This search targets a mean nearest-neighbour distance of 2.3974 Å, within 0.0400 Å, among 11 crystals of space group P1. Each candidate is calculated separately with MACE-MPA-0 in MACE. The mean atomic mass of each candidate is already known and listed below.

```
candidate      mean atomic mass (u)
ScAlGa2In4O12                 43.13
SiGe3C2S2O2                   36.61
ScGaSiGeO7                    29.76
Zr3HfTe2S2O4                  69.62
Si22SnC                       31.19
ScTiInSiO7                    31.61
ZrHf2Si3N8                    46.04
NiPd5Sn8                     110.03
AlCd2AgTe4                   108.76
HfSn3Se8                      97.20
GeCO4                         24.77
```

Guided by earlier results for crystals of space group P1, in which the mean nearest-neighbour distance is mostly larger where the mean atomic mass is higher, the search proceeds accordingly. We start with ZrHf2Si3N8, which gives 1.8038 Å. Too low: the next candidate needs a higher mean atomic mass. HfSn3Se8, at 97.20 u, yields 2.7018 Å. Since the value lies above the target, we choose Zr3HfTe2S2O4, a crystal with a lower mean atomic mass (69.62 u). It returns 2.2981 Å. The search ends without a match. The results so far and the guiding rule place the wanted crystal at a mean atomic mass between 69.62 u and 97.20 u, yet no untried candidate lies in that interval. The closest result, 2.2981 Å, belongs to Zr3HfTe2S2O4.